The question is which biaxial strain in the (001) plane brings the band gap of Ge4Te3Se (Pmc2_1) to 0.21 eV, within 0.02 eV. Each run uses TM in VASP 6.6.1. The structures used here were relaxed with r2SCAN+rVV10 in advance. The search is limited to runs at -1.5, 0, +1.5 and +3 %.

At +3 %, the result is 0.57 eV. The first run used the extreme setting and gave a value that is too high, so only settings on one side remain. The next is +1.5 %, which gives 0.54 eV. The step helped but fell short. A run further on, at −1.5 %, yields 0.21 eV. This is within tolerance of the target, 0.21 eV, and the search ends after three runs.